**Finding the pressure at which Mg3Sb2 (P-3m1) reaches a target volume per atom**

I looked for the pressure that brings the volume per atom of Mg3Sb2 (P-3m1) to 25.428 Å³, within 0.100 Å³, using PBEsol in Quantum ESPRESSO 7.5 and trying one setting after another. The settings open to us are 0, 1, 2 and 3 GPa, and no other values can be run.

To begin with I tried 0 GPa, which gave 25.748 Å³. Since the value was too high and pressure lowers the volume per atom, the sensible next step was 2 GPa. It gave 24.722 Å³. On a straight line through the previous two points the target falls at about 0.6 GPa. Taking the nearest setting, 1 GPa, gave 25.208 Å³. No setting reached the target in the end. 0 GPa and 1 GPa are neighbours among the available settings, and 25.428 Å³ lies between their results, yet neither result falls within the tolerance. The closer of the two is 1 GPa, with 25.208 Å³, and a straight line between them reaches the target at about 0.6 GPa.